At which biaxial strain in the (0001) plane does the volume per atom of Nb2W (P-3m1) come to 16.949 Å³, within 0.008 Å³? Calculations with PET-OMAD-S, carried out in UPET 0.3.1, are used to answer this. Calculations can be carried out only at the following settings: -0.5, 0, +0.5 and +1 %.

A first run is made at 0 %. It gives 16.834 Å³. The result so far is too low, and since stretching a crystal usually gives it more volume, the setting +1 % is the appropriate next step. It gives 16.950 Å³. This result is acceptable within the tolerance, which ends the search.